**Matching a target Debye temperature within crystals that contain silicon**

Among 8 crystals that contain silicon, I want one whose Debye temperature is 315.6 K, within 9.0 K. I run PET-OMat-S in UPET 0.3.1, one candidate after another. Known mean atomic mass for all candidates:

```
candidate    structure  mean atomic mass (u)
Si5Pb              P-1                    58
TiCoPt3Si10        R3m                    65
Pt3IrSi4            Pm                   111
Hf2Co4Si3Ge       Amm2                    75
HfSi3Ge2N8          Cm                    37
ZrSi5SnC5           P3                    34
Ir4SiGe3            Pm                   127
TaPt2Si3        Pmc2_1                   109
```

Earlier results for crystals that contain silicon show that those with a higher mean atomic mass mostly have a lower Debye temperature. I use this to choose candidates. Starting with Hf2Co4Si3Ge: 437.8 K. Too high. Moving to a higher mean atomic mass, the next choice is TaPt2Si3 (109 u), which yields 345.7 K. The last two results, joined by a straight line, point to a mean atomic mass of about 120 u. I pick Ir4SiGe3, at 127 u, and get 311.4 K. With 311.4 K, Ir4SiGe3 meets the target. I needed three runs.